Goal: an in-plane stress of 1.0 GPa for VAsCl (P3m1), within 0.1 GPa, by tuning the biaxial strain in the (0001) plane. Calculations: LDA in CP2K. My runs have to be done at one of -2, -1, +1 and +2 %.

I started at +2 % and got 1.2 GPa.

The current value is too high, and more stretching needs more tensile stress. That points me to -1 %, which came out at -1.1 GPa.

The results at -1 % and +2 % bracket the target. I ran +1 % between them and got 0.7 GPa.

End of search, no setting found. The results for the neighbouring settings +1 % and +2 % bracket 1.0 GPa, yet both miss the tolerance. Best is +2 %, giving 1.2 GPa. By linear interpolation the target would sit near +1.6 %.